Search for a wanted minimum direct gap among crystals of space group Imm2 that contain selenium

This memo describes a search among 13 crystals of space group Imm2 that contain selenium for a crystal whose minimum direct gap is 2.944 eV, within 0.070 eV. Each candidate is calculated in turn with HSE06@PBE in GPAW. Structural relaxation was done in advance with r2SCAN, and these calculations start from the relaxed structures.

The known mean atomic mass of all candidates is listed below.

```
candidate   mean atomic mass (u)
Cd3SeS2                     80.1
Mg2CdWSe6                   81.9
Zn3TeSeS                    72.5
Zn3SeS2                     56.5
Zn5SeS4                     53.4
Cd3Te2Se                   111.9
Cd2PbTe2Se                 127.7
Mg3Te2Se                    67.8
Cd5Te4Se                   115.1
Cd3Se2S                     87.9
Mg2PbTe2Se                  98.3
Sn2SeS3                     68.8
ZnCd2Te2Se                 104.1
```

In earlier results for crystals of space group Imm2 that contain selenium, the mean atomic mass and the minimum direct gap mostly move in opposite directions, so that a higher mean atomic mass tends to mean a smaller minimum direct gap. The candidates are picked with this in mind.

Starting with Sn2SeS3, the calculated minimum direct gap is 1.461 eV. Since the value is too low, the next choice is Zn5SeS4, with a lower mean atomic mass of 53.4 u. The result is 2.907 eV. With this result, the search for a crystal near 2.944 eV is complete.